The aim is to find the biaxial strain in its plane at which the mean nearest-neighbour distance of BiSbSe3 (single layer) equals 2.8599 Å, within a tolerance of 0.0010 Å. The calculations use PBEsol in VASP 6.6.1. The set of settings at which calculations were possible is limited to 0, +0.75, +1.5 and +2.25 %.

A first run is made at 0 %, giving 2.8465 Å. Given that the present result is too low, and given that stretching a crystal usually moves its atoms apart, the appropriate next setting is +0.75 %. It gives 2.8530 Å. A linear estimate from the last two runs places the target near +1.55 %. The closest setting that can be used is +1.5 %, and there the value is 2.8598 Å. Since this agrees with the target of 2.8599 Å to within the tolerance, the search concludes after three runs.